# Setting the biaxial strain in the (001) plane to reach a wanted density for Sr2TiSnO6 (I4/m)

Here is a search problem. For Sr2TiSnO6 (I4/m), at which biaxial strain in the (001) plane does the density come to 5.508 g/cm³ within 0.020 g/cm³? The runs use optB88-vdW in SIESTA 5.4.2. The available settings are limited to -2.4, -1.2, 0, +1.2 and +2.4 %.

Our first try is at -1.2 %, and it comes out at 5.675 g/cm³. The value so far is too high. Since stretching a crystal usually lowers its density, the next setting should be +1.2 %. It gives 5.501 g/cm³. That is within the tolerance of the target, so no further runs are needed. An interpolation between the runs shows that exactly 5.508 g/cm³ would come at about +1.10 %.